Using SevenNet with SevenNet-0, we calculate the transverse speed of sound of 16 crystals that contain tin one at a time, until one reaches 1.3 km/s within 0.1 km/s.

The following table gives the mean nearest-neighbour distance for each candidate, as obtained in earlier calculations.

\begin{tabular}{lr}
\hline
candidate & mean nearest-neighbour distance (Å) \\
\hline
Al2SnPbO6 (R3) & 1.9859 \\
PbSnS2 (P4/mmm) & 2.9605 \\
FeSnBi2O6 (R3) & 2.1388 \\
Li2MgSnSe4 (Pc) & 2.5591 \\
SrSn3Te4 (Pm-3m) & 3.2789 \\
Cs4Sn3PbF12 (Im-3m) & 2.6012 \\
MgSi2Ge2Sn3N8 (P1) & 1.8931 \\
Mg2Ni2Sn (P4/mbm) & 2.5683 \\
Si7Sn (P-4m2) & 2.3918 \\
La2SnPbO6 (R-3) & 2.2086 \\
HfRuSn2O6 (C2/m) & 2.0898 \\
Al3InSn2O8 (Cm) & 1.9246 \\
Si7Ge4Sn (Cm) & 2.4096 \\
MnRuSn4 (I422) & 2.8320 \\
NiCu2Sn (Amm2) & 2.5993 \\
BaCaSn2O6 (Fm-3m) & 2.2364 \\
\hline
\end{tabular}

Earlier results for crystals that contain tin show that those with a larger mean nearest-neighbour distance mostly have a lower transverse speed of sound. We use this to guide the choice of candidates.

We begin with Li2MgSnSe4, which gives 1.7 km/s. Since the value is too high, the next candidate should have a larger mean nearest-neighbour distance. We take MnRuSn4, with 2.8320 Å, which gives 1.3 km/s. Since this falls within the tolerance, this crystal is the answer, found after two runs.